**InPO3 (R3m): setting the uniaxial stress by changing the strain along [11-20] under uniaxial stress**

The target is a uniaxial stress of -1.92 GPa for InPO3 (R3m), with a tolerance of 0.20 GPa. The strain along [11-20] under uniaxial stress is varied, and each setting is calculated with rev-vdW-DF2 in VASP. Only the values -1.5, -0.75, +0.75 and +1.5 % can be sampled in the calculations.

The first run, at +0.75 %, gives 0.87 GPa.
The value so far is too high. We know that more stretching needs more tensile stress. The next run therefore used -1.5 %. It gave -1.80 GPa.
This result lies close enough to the target of -1.92 GPa. The search stops after two runs.